### Zinc-doped crystals that contain oxygen screened by change in volume per atom

Task: among 12 zinc-doped crystals that contain oxygen, find one whose change in volume per atom is 1.3 %, within 0.1 %. The change in volume per atom comes from PBE calculations in VASP, done one at a time.

For each candidate, the distance to the site's neighbours is already known from previous calculations. The table lists these values.

```
candidate  crystal structure                      defect  mean distance to neighbours (Å)
ScGaO3                   R-3  Zn-doped, cell of 40 atoms                           2.1707
Na3CuO2                 R-3c  Zn-doped, cell of 24 atoms                           1.8256
AlCuSn2O6                 R3  Zn-doped, cell of 40 atoms                           2.1364
ScAlIn2O6                 R3  Zn-doped, cell of 40 atoms                           2.1004
HfAl2CdO6              P-3m1  Zn-doped, cell of 40 atoms                           2.1957
Al2SiO5                  P-1  Zn-doped, cell of 32 atoms                           2.0584
InCoO3              P6_3/mmc  Zn-doped, cell of 30 atoms                           2.0668
AlIn3O6                   R3  Zn-doped, cell of 40 atoms                           2.1126
LiTaO3                   R3c  Zn-doped, cell of 40 atoms                           2.2059
VAlO4                  I-4m2  Zn-doped, cell of 30 atoms                           2.0884
LiRhO2                 Fd-3m  Zn-doped, cell of 32 atoms                           2.1653
ScAl2InO6                 R3  Zn-doped, cell of 40 atoms                           2.1487
```

Previous results for zinc-doped crystals that contain oxygen suggest a link: a larger distance to the site's neighbours mostly comes with a smaller change in volume per atom. The choice of candidates follows this.

Zn-doped HfAl2CdO6 is calculated first. The result is −1.7 %. Too low. The search moves to a smaller distance to the site's neighbours and takes Zn-doped Al2SiO5 (2.0584 Å). Its result is 2.1 %. A linear estimate through the last two points gives a distance to the site's neighbours of about 2.0873 Å. The nearest candidate still untried is Zn-doped VAlO4, at 2.0884 Å, and it gives 3.2 %. Contrary to the rule of thumb, Zn-doped VAlO4 takes the value away from the target. So the distance to the site's neighbours does not settle everything. The search proceeds. Since the value is too high, Zn-doped ScGaO3 is chosen next for its larger distance to the site's neighbours, 2.1707 Å. It gives −0.3 %. A straight line through the last two results reaches the target at a distance to the site's neighbours near 2.1331 Å. Next is Zn-doped AlCuSn2O6, closest at 2.1364 Å, which gives 1.3 %. That settles it: this is the crystal that was looked for.